**Longitudinal speed of sound of crystals that contain oxygen: search for a target value**

Which of 12 crystals that contain oxygen has a longitudinal speed of sound of 6.57 km/s within 0.08 km/s? Candidates are calculated one after the other with MACE-MPA-0 in MACE.

Values of volume per atom for each candidate, from earlier calculations, are listed below.

| candidate | structure | volume per atom (Å³) |
|---|---|---|
| Na2NbSbO6 | R3 | 13.547 |
| Y2TaNbO8 | P2 | 12.718 |
| LiScPb2O6 | P-31m | 13.085 |
| NbPbAsO6 | P312 | 14.340 |
| HfTiPb2O6 | P4/mmm | 13.515 |
| TiGeO3 | cubic perovskite | 11.771 |
| Zn2SeO | P3m1 | 17.696 |
| Hf2SiGeO8 | Pmmm | 10.904 |
| WO3 | P6/mmm | 15.696 |
| LaSc2GaO6 | R3 | 12.328 |
| IrMo3O8 | P2/m | 11.908 |
| Zn4CuO5 | R3m | 12.323 |

Earlier results show that longitudinal speeds of sound of crystals that contain oxygen mostly fall as their volumes per atom rise. The choice of candidates follows this. The search starts with TiGeO3, which gives 7.06 km/s. Above target. Next is Y2TaNbO8, with a larger volume per atom (12.718 Å³). Result: 5.91 km/s. A linear estimate from the last two results gives a volume per atom of roughly 12.175 Å³. The closest remaining candidate is Zn4CuO5 (12.323 Å³), with a result of 5.58 km/s. Zn4CuO5 moved the result away from the target. The volume per atom is evidently an incomplete guide, and the search continues. Since the value is below the target, IrMo3O8 is chosen next for its smaller volume per atom of 11.908 Å³. It yields 6.52 km/s. This meets the target of 6.57 km/s, so the search ends with this crystal after four runs.